# WMo2Si6 (C222): setting the density by biaxial strain in the (010) plane

The goal is the biaxial strain in the (010) plane at which WMo2Si6 (C222) has a density of 7.37 g/cm³, to within 0.01 g/cm³. Runs use PET-OMat-S in UPET. The calculations can be run at -1, -0.5, 0, +0.5 and +1 % and at no other settings.

We start at 0 % and obtain 7.41 g/cm³. So far the result is too high. It is known that stretching a crystal usually lowers its density, so +1 % is the next setting to try. It gives 7.30 g/cm³. A linear estimate from the last two points puts the target near +0.36 %. We run at +0.5 %, the closest setting, and get 7.35 g/cm³. The search ends without a match. The target of 7.37 g/cm³ falls between the results of the neighbouring settings 0 % and +0.5 %, and both miss it by more than the tolerance. +0.5 % comes closest, at 7.35 g/cm³. Linear interpolation puts the target near +0.33 %.